**How I found the biaxial strain in the plane normal to [111] for a chosen energy above the undeformed crystal in Sn (diamond)**

To find the biaxial strain in the plane normal to [111] that brings the energy above the undeformed crystal of Sn (diamond) to 5.4 meV/atom (within 0.6 meV/atom), I ran a series of r2SCAN calculations in the unnamed code. Keep in mind that I can only compute at +0.42, +0.83, +1.25, +1.67, +2.08 and +2.5 %.

I started at +0.83 % and got 1.4 meV/atom.

So far the value is too low. We know that the energy rises as the crystal is deformed further, so the next setting I tried was +2.08 %. It gave 8.4 meV/atom.

The target falls between +0.83 % and +2.08 %. At +1.67 %, between them, I get 5.5 meV/atom.

That meets the target within the tolerance, after three runs.